Target: a lattice parameter c of 8.2421 Å for BaSrHf2O6 (P4/mmm), within 0.0070 Å. Setting: pressure. Method: SevenNet-0 in SevenNet. Runs can be done only at 0, 3, 6 and 9 GPa, and at no other settings.

At 3 GPa, the first result is 8.2911 Å. The value so far is too high. Since pressure usually shortens the lattice parameters, the next run uses 6 GPa, which gives 8.2453 Å. With 8.2453 Å at 6 GPa, the target of 8.2421 Å is met, after two runs.